## Search among crystals that contain phosphorus for a target maximum zone-centre phonon frequency without LO shift

Search over 10 crystals that contain phosphorus for a maximum zone-centre phonon frequency without LO shift of 971 cm⁻¹, to within 20 cm⁻¹. Calculations: PBE in VASP, one crystal at a time.

Table of volumes per atom for the candidates, taken from earlier calculations:

\begin{tabular}{lrr}
\hline
candidate & structure & volume per atom (Å³) \\
\hline
B4AsPN2 & P3m1 & 9.4 \\
NaLaPI & P4/mmm & 30.4 \\
HgSiPN & P3m1 & 17.7 \\
TaNbP4 & Cm & 16.1 \\
Al5As4P & Imm2 & 23.0 \\
Al4As3P & P3m1 & 22.8 \\
Al3In2As3P2 & R3m & 24.6 \\
Ga3SbP2 & P3m1 & 23.8 \\
Ga5SbP4 & Imm2 & 22.4 \\
TaP & NiAs type & 15.8 \\
\hline
\end{tabular}

Within crystals that contain phosphorus, earlier results suggest that a larger volume per atom mostly means a lower maximum zone-centre phonon frequency without LO shift. Candidates picked with that in mind.

Run 1: Al5As4P, with a maximum zone-centre phonon frequency without LO shift of 411 cm⁻¹. That is below the target. Moved to a smaller volume per atom with B4AsPN2, at 9.4 Å³. Result: 962 cm⁻¹. Match found: this is the crystal that was looked for. Search closed.